Locating the share of Sc replaced by Li that yields a desired mean nearest-neighbour distance for ScPd (CsCl type)

The aim is a mean nearest-neighbour distance of 2.83 Å (tolerance 0.01 Å) for ScPd (CsCl type), to be reached by varying the share of Sc replaced by Li. Calculations use PBEsol in VASP 6.6.1. Calculations are available only at 0, 25, 50, 75 and 100 %.

The first run, at 25 %, gives 2.78 Å. Too low, but a single point leaves the direction open, so a second run follows at 75 %. It yields 2.63 Å. A straight line through the last two runs reaches the target at about 8 %. The nearest available setting, 0 %, gives 2.83 Å. The search is complete after three runs, since this value matches the target within the tolerance.